Calculations with vdW-DF-cx, run in SIESTA, are used to locate the pressure at which the change in volume per atom of Nb (bcc) comes to -3.877 %, with a tolerance of 0.100 %. Calculations are available at 2, 4, 6 and 8 GPa and at no other settings.

The search opens with a run at 2 GPa, which gives -0.994 %. The first run was placed at one end of the range of settings, and its result came out too high. Only settings on one side are left to try, so the search moves to 4 GPa, which gives -1.978 %.

Drawing a straight line through the two latest points, one expects the target at roughly 7.9 GPa. At 8 GPa, the nearest setting available, the calculation gives -3.910 %. Here the result agrees with the target of -3.877 % to within the tolerance, and the search closes after three runs.